Aim: find the biaxial strain in the (001) plane at which WSiGe (I4mm) has a volume per atom of 14.985 Å³, within 0.020 Å³. Calculations with PBE in SIESTA. Runs can be set up at 0, +0.5, +1 and +1.5 %. Intermediate settings are not possible.

Initial setting 0 %. Result: 14.693 Å³. Current value: too low. Since stretching a crystal usually gives it more volume, the next setting is +1 %. Result: 14.931 Å³. Not yet far enough. Continuing in the same direction to +1.5 % gives 15.050 Å³. +1 % and +1.5 % are adjacent settings. The target 14.985 Å³ lies between their results, but neither is within tolerance. Closest: +1 %, with 14.931 Å³. Linear interpolation between the two reaches the target at about +1.23 %.